Our goal is a crystal with a density of 7.3 g/cm³, allowing 0.2 g/cm³ either way. There are 12 crystals of space group F-43m to choose from, and each calculation, done with PBEsol in VASP 6.6.1, covers one of them.

The table below gives the mean atomic mass of each candidate, which is known beforehand.

<table>
<tr><th>candidate</th><th>mean atomic mass (u)</th></tr>
<tr><td>ZrSiO4</td><td>31</td></tr>
<tr><td>TaW2Mo</td><td>161</td></tr>
<tr><td>In2AsP</td><td>84</td></tr>
<tr><td>LiCuRhBi</td><td>96</td></tr>
<tr><td>GaCu2Ag</td><td>76</td></tr>
<tr><td>LiAlCuAu</td><td>74</td></tr>
<tr><td>LiIn2Ag</td><td>86</td></tr>
<tr><td>TiGaAgPd</td><td>83</td></tr>
<tr><td>MgCdAgSn</td><td>91</td></tr>
<tr><td>KLaRuSnO6</td><td>49</td></tr>
<tr><td>NaLaHfTiO6</td><td>48</td></tr>
<tr><td>LuZnInNi</td><td>103</td></tr>
</table>

Among crystals of space group F-43m, a higher mean atomic mass has mostly gone with a higher density in earlier results, which tells us where to look.

We start with In2AsP, which gives 5.2 g/cm³.

Since the result is too low, LuZnInNi comes next. Its mean atomic mass of 103 u is higher. The calculation gives 10.2 g/cm³.

Using a linear estimate through the last two points, we aim for a mean atomic mass of about 92 u. That leads us to MgCdAgSn, with 91 u, and the result is 7.2 g/cm³.

The result is close enough, so the search can stop here with this crystal.